At which biaxial strain in the (010) plane does the mean nearest-neighbour distance of SrNb2C2 (P2/m) equal 2.223 Å, within 0.003 Å? PBEsol calculations in Quantum ESPRESSO 7.5 are used to answer this. Runs are available at -2, -1, 0, +1 and +2 % and at no intermediate or further settings.

A first run at 0 % results in 2.208 Å. It is known that stretching a crystal usually moves its atoms apart. With the current value too low, this points to +2 % as the next setting. The run gave 2.238 Å.

A straight line through the last two runs reaches the target at about +1.0 %. The nearest available setting is +1 %, which gives 2.223 Å. This meets the target within the tolerance. The search stops here, with three runs made in total.